Here's a search through 16 crystals of space group P4/mmm for a formation energy of -0.666 eV/atom (tolerance 0.100 eV/atom). Each formation energy is an r2SCAN+D3(BJ) calculation in VASP 6.6.1, done one candidate at a time.

The table lists the mean atomic mass of each candidate, which was known beforehand:

```
candidate   mean atomic mass (u)
SrCaH4                     21.96
HgSnF6                     54.16
Li2MgCuF6                  21.57
AlAgO2                     41.71
K2CdBr2F2                  55.49
GaInS2                     62.17
Li2MgCdF6                  26.46
Li2MgHgF6                  35.28
Li2MgZnF6                  21.76
SnPb                      162.95
GaInSe2                    85.62
GaAgO2                     52.40
ScAgO2                     46.21
InAuO2                     85.95
Cs2CaH2Cl2                 54.12
InAgO2                     63.67
```

The earlier results for crystals of space group P4/mmm point to a trend: a higher mean atomic mass mostly goes along with a higher formation energy. That's what guides the choice here. HgSnF6 comes first, at -2.080 eV/atom. That's too low, so next is a crystal with a higher mean atomic mass: InAuO2, at 85.95 u. It gives -0.379 eV/atom. A straight line through the last two results puts the target at a mean atomic mass of about 80.59 u. Of the candidates left, GaInSe2 is closest (85.62 u), and it gives -0.473 eV/atom. Too high. Moving to a lower mean atomic mass, the next candidate is InAgO2 (63.67 u), which gives -0.717 eV/atom. This one meets the target of -0.666 eV/atom, so the search ends here after four runs.